To locate the strain along [001] under uniaxial stress that brings the volume per atom of Al8As5P3 (Pm) to 21.68 Å³ (tolerance 0.02 Å³), we carried out a series of PBEsol calculations with VASP. Calculations are available only at the following settings: -3.6, -2.4, -1.2 and 0 %.

At 0 %, the calculation gives 21.96 Å³. Because stretching a crystal usually gives it more volume, a value that is too high indicates on which side the target lies. The next run was therefore made at −1.2 % and yielded 21.82 Å³. A straight line through the last two runs reaches the target at about −2.4 %. The nearest available setting, −2.4 %, gives 21.68 Å³. The result is within the tolerance, so no further runs were required.

The calculations described above are listed in the following table in the order in which they were performed.

```
strain (%),volume per atom (Å³)
0,21.96
-1.2,21.82
-2.4,21.68
```